# The biaxial strain in the (110) plane at which AlInB2Sb4 (P-4m2) reaches a target in-plane stress

Runs with PET-OMat-S in UPET 0.3.1 are used to find the biaxial strain in the (110) plane at which AlInB2Sb4 (P-4m2) has an in-plane stress of -2.1 GPa, to within 0.2 GPa. Calculations are available only at the following settings: -2, -1, +1 and +2 %.

The first setting tried is +2 %, and the value there is 1.6 GPa. Because more stretching needs more tensile stress, a value that is too high points the search towards -1 %, where the result is -1.0 GPa.

Drawing a straight line through the last two results gives about -2.3 % for the target. The run is made at -2 %, the nearest available setting, and yields -2.0 GPa. The result agrees with the target of -2.1 GPa within the tolerance, so the search stops here.